**Search among crystals that contain arsenic for a target maximum zone-centre phonon frequency without LO shift**

This section describes how I searched 11 crystals that contain arsenic for a maximum zone-centre phonon frequency without LO shift of 333.9 cm⁻¹ (within 20.0 cm⁻¹), computing the maximum zone-centre phonon frequency without LO shift for each candidate in turn with PET-MAD-S 1.6 in UPET 0.3.1. Each candidate's bulk modulus was already available from earlier calculations. I list them here.

```json
[
  {"candidate": "GaIn2As2P (Cm)", "bulk modulus (GPa)": 61},
  {"candidate": "Al3Ga3AsN5 (P3m1)", "bulk modulus (GPa)": 158},
  {"candidate": "Al4As3P (Pmm2)", "bulk modulus (GPa)": 70},
  {"candidate": "Al2GaAsP2 (I-4m2)", "bulk modulus (GPa)": 74},
  {"candidate": "HfTiAsC (P3m1)", "bulk modulus (GPa)": 147},
  {"candidate": "Al3Ga4As4N3 (R3m)", "bulk modulus (GPa)": 94},
  {"candidate": "CsSnAs (P6_3mc)", "bulk modulus (GPa)": 23},
  {"candidate": "Al4As3P (P-4m2)", "bulk modulus (GPa)": 70},
  {"candidate": "In5As4N (R3m)", "bulk modulus (GPa)": 62},
  {"candidate": "AlIn3SbAs3 (Pmm2)", "bulk modulus (GPa)": 54},
  {"candidate": "GaInSbAs (Pmm2)", "bulk modulus (GPa)": 51}
]
```

I picked the next candidate using a trend seen in earlier results for crystals that contain arsenic, where those with a higher bulk modulus mostly also have a higher maximum zone-centre phonon frequency without LO shift. The first candidate is Al3Ga3AsN5, whose maximum zone-centre phonon frequency without LO shift comes out as 781.2 cm⁻¹. The value is above the target. Moving to a lower bulk modulus, I calculated GaIn2As2P, whose bulk modulus is 61 GPa, and found 334.6 cm⁻¹. That is within the tolerance of the target, and I stopped the search at this crystal.